In this exercise, the effective hole mass of 13 crystals of space group P3m1 is calculated candidate by candidate with PBEsol in the unnamed plane-wave code, until one is found at 0.188 mₑ within 0.030 mₑ. Earlier work has established the band gap of all candidates. The values are as follows.

```
candidate   band gap (eV)
MgZnS2               2.39
Zn8Se3S5             1.42
AlGa2BP4             0.63
Al3SbAsP             0.43
Al4GaB7N12           2.74
TiCdN2               0.68
BeCd5Se3S3           0.59
YSc4BN6              0.99
Al2Ga3BN6            2.74
ZrCdN2               1.34
MgGeAsN              0.88
HfCdN2               1.11
ZnCdTe2              0.73
```

The choice is guided by a tendency seen in earlier results for crystals of space group P3m1: a larger band gap mostly goes with a larger effective hole mass.

The first calculation, for Zn8Se3S5, yields an effective hole mass of 0.386 mₑ. Since the value is too high, the next candidate should have a smaller band gap. We choose HfCdN2 (1.11 eV), which gives 0.350 mₑ. As the result is too high, we proceed to MgGeAsN, whose band gap of 0.88 eV is smaller. The calculation gives 0.184 mₑ. This crystal is therefore the one sought, and the search ends here.